The question here is at which pressure the lattice parameter a of SiC2N4 (Pn-3m) reaches 6.566 Å, within 0.004 Å. We answer it with r2SCAN calculations in the unnamed code. Only a fixed set of settings is available for runs, namely 0, 1, 2, 3 and 4 GPa.

The first run, at 3 GPa, gives 6.585 Å.

So far the result is too high. The physics helps here: pressure usually shortens the lattice parameters. Following that, we go to 4 GPa, which gives 6.567 Å.

This falls inside the tolerance, so the search is finished.